For ScInTe2S (single layer), the maximum zone-centre phonon frequency without LO shift should reach 273 cm⁻¹, give or take 2 cm⁻¹. The setting varied is the biaxial strain in its plane, and each run uses LDA in VASP 6.6.1. Runs are available only at the following settings: -2, -1, 0, +1 and +2 %.

The search starts at 0 %, which gives 281 cm⁻¹. The value is above the target, and a single run cannot tell the direction. A second run at -2 % gives 299 cm⁻¹. A linear estimate from the last two runs points to about +0.9 %. The run is made at +1 %, the nearest available setting, and yields 272 cm⁻¹. That is within the tolerance, so the search ends here.